What we set out to find was the biaxial strain in the (001) plane that brought the maximum zone-centre phonon frequency without LO shift of ThSn3 (Cu3Au type) to 144.4 cm⁻¹ within 0.6 cm⁻¹, using PBEsol calculations in the unnamed code. Only the settings -3, -2, -1 and 0 % are admissible for the calculations.

Our first try was at 0 %, which came out at 141.5 cm⁻¹.

That first run, at the outermost setting, gave a value that was too low. Nothing lay past it, so we went the other way to -1 %, and the result was 144.6 cm⁻¹. This result was close enough to the target of 144.4 cm⁻¹, and the search ended after two runs.